Using GPAW 26.7.0 with HSE06@PBE, we calculate the electron affinity of 14 films with (110) faces, one at a time, until one reaches 2.478 eV within 0.200 eV. We used structures previously relaxed at the PBE level.

For each candidate, the band gap is already known from earlier calculations:

| candidate | crystal structure | film | band gap (eV) |
|---|---|---|---|
| ZnSe2(110) | Pa-3 | 6.7 Å | 1.57 |
| Na2Se(110) | antifluorite | 4.8 Å | 2.90 |
| K2BrCl(110) | P4/mmm | 6.6 Å | 5.74 |
| MgSiN2(110) | I-42d | 8.2 Å | 3.76 |
| LiSi2N3(110) | Cmc2_1 | 13.8 Å | 5.04 |
| ZnS(110) | zinc blende | 7.7 Å | 3.52 |
| GeSnO4(110) | I4_1md | 4.7 Å | 3.52 |
| SrCa2F6(110) | Immm | 6.5 Å | 8.41 |
| CdS(110) | zinc blende | 10.5 Å | 2.37 |
| Ba3ZnP2S(110) | P4/mmm | 13.2 Å | 1.09 |
| K3GaP2(110) | C2/c | 7.3 Å | 1.81 |
| InP(110) | zinc blende | 16.9 Å | 1.48 |
| In2AsP(110) | – | 8 Å, As at the surface | 1.64 |
| SnSeS(110) | Imma | 13.5 Å | 1.21 |

In earlier results for films with (110) faces, candidates with a larger band gap were mostly those with a smaller electron affinity. This informs which one we try next. Starting with Ba3ZnP2S(110), we obtain an electron affinity of 2.715 eV. The result is above the target. Next is InP(110), with a larger band gap of 1.48 eV, giving 4.079 eV. The result for InP(110) breaks the rule of thumb, a reminder that the band gap is not the only factor. The search continues. To bring the value down, the search moves to a larger band gap and takes MgSiN2(110) (3.76 eV), which gives 2.480 eV. This crystal fits the search, and no further candidates need to be checked.